The aim is to find the thickness of a hydrogen-capped film with (10-10) faces that brings the band gap of SiSn (P-3m1) to 1.79 eV, to within 0.05 eV. Each run is a calculation with r2SCAN in VASP. Calculations are available only at 3.7, 7.3, 11 and 14.7 Å.

At 14.7 Å, the first calculation gives 0.81 eV. At the first setting, which lies at the edge of the range, the value was too low. The search continues on the only side left, with 7.3 Å, and the result is 1.16 eV. Going further in the same direction, the next run is at 3.7 Å, which gives 1.79 eV. The target is reached within the tolerance, and the search finishes here.